## Which of the crystals of space group Cmce has the wanted density

We search among 16 crystals of space group Cmce for one with a density of 5.30 g/cm³ within 0.20 g/cm³, computing one candidate after the other with PET-MAD-S 1.6 in UPET 0.3.1.

The mean atomic mass is known beforehand for every candidate, as the table shows.

```
candidate    mean atomic mass (u)
SrSiN2                      35.93
WBi2O6                      77.53
Hf2Ni3Si4                   71.71
CoGe2                       68.06
Ga                          69.72
Ba2PtH6                     52.87
Ba2PdH6                     43.01
BaSiN2                      48.36
KBeN                        20.71
Ba4Ti2PtO10                 58.83
LaSO                        62.32
YBi2                       168.96
Y2WO6                       50.85
Ba4P2O                      89.61
LaBi2                      185.62
RuGe2                       82.11
```

Among crystals of space group Cmce, a higher mean atomic mass mostly goes with a higher density, according to earlier results. This guides our choice of candidates.

We start with WBi2O6, which gives 9.57 g/cm³. That is too high, so we take a crystal with a lower mean atomic mass: KBeN, with 20.71 u. It gives 2.56 g/cm³. A linear estimate from the last two results suggests a mean atomic mass of roughly 42.92 u. The closest remaining candidate is Ba2PdH6 (43.01 u), which yields 5.05 g/cm³. Fitting a straight line to the last two results places the target at a mean atomic mass of about 45.25 u. BaSiN2, at 48.36 u, is the closest of those left, and its result is 5.27 g/cm³. This meets the target 5.30 g/cm³, so this crystal is the one we look for. The search ends after four runs.